### Search for the strain along [010] under uniaxial stress at which NaNO2 (Imm2) reaches a set volume per atom

At which strain along [010] under uniaxial stress does the volume per atom of NaNO2 (Imm2) come to 13.484 Å³, within 0.006 Å³? I settle this with PET-OMAD-S calculations in UPET. The protocol allows runs at -1, 0, +1 and +2 % and at no other settings.

At +1 %, the first calculation yields 13.436 Å³.

The result so far is too low. Since stretching a crystal usually gives it more volume, I move to +2 %, which gives 13.484 Å³.

With this the target is met, and I close the search after two runs.